Question: at which biaxial strain in the (100) plane does the mean nearest-neighbour distance of TaInO4 (Cmmm) reach 2.010 Å, within 0.001 Å? Calculations with PET-MAD-S 1.6 in UPET are used to answer it. Only the following settings can be checked: -2, -1, 0, +1 and +2 %.

At 0 %, the starting point, the result is 2.003 Å. So far the value is too low, and stretching a crystal usually moves its atoms apart. On that basis +1 % is next. Outcome: 2.008 Å. Continuing in the same direction to +2 % yields 2.013 Å. Since the results for +1 % and +2 % enclose the target of 2.010 Å and both lie outside the tolerance, no available setting works. Of the two, +1 % is closer, giving 2.008 Å. A straight line between them meets the target near +1.4 %.

For reference, the runs are tabulated here in the sequence in which they were carried out.

| strain (%) | mean nearest-neighbour distance (Å) |
|---|---|
| 0 | 2.003 |
| 1 | 2.008 |
| 2 | 2.013 |